To find the biaxial strain in the (001) plane at which BiSb (P2/c) attains a mean nearest-neighbour distance of 2.9678 Å, within 0.0005 Å, we performed a series of PBEsol calculations with VASP. Since runs are possible only at -1, -0.5, 0, +0.5 and +1 %, the answer is restricted to these values.

The first calculation, at 0 %, gives 2.9656 Å.

It is known that stretching a crystal usually moves its atoms apart. As the current result was too low, this pointed to +0.5 % as the next setting, and the run there gave 2.9679 Å. This is close enough to the target of 2.9678 Å to fall within the tolerance, which ended the search.